# Finding the biaxial strain in the (0001) plane that gives Ga4In4Se7S (P3m1) a chosen volume per atom

At what biaxial strain in the (0001) plane does the volume per atom of Ga4In4Se7S (P3m1) come to 26.31 Å³, give or take 0.05 Å³? This search answers the question with SevenNet-l3i5+D3(BJ) calculations run in SevenNet 0.13.0. Runs are available at -1.5, -0.75, 0, +0.75 and +1.5 % and at no other settings.

The search opens with a run at 0 %, which gives 26.84 Å³.

The value obtained so far is too high. Since stretching a crystal usually gives it more volume, the next run uses -1.5 %, which gives 26.31 Å³.

The result is close enough to the target of 26.31 Å³, and no further runs are needed.